The biaxial strain in the (001) plane that gives Si13Ge3 (Pm) a chosen volume per atom

At which biaxial strain in the (001) plane does the volume per atom of Si13Ge3 (Pm) reach 20.253 Å³? A deviation of 0.050 Å³ is allowed. The runs use Tersoff in LAMMPS. The settings at which a calculation may be performed are restricted to -1.5, -0.75, 0, +0.75 and +1.5 %.

Start at 0 %. The result is 20.487 Å³.

So far the result was too high. It is known that stretching a crystal usually gives it more volume. That pointed to -0.75 % as the next setting. The run gave 20.261 Å³. The target is met within the tolerance. That ends the search after two runs.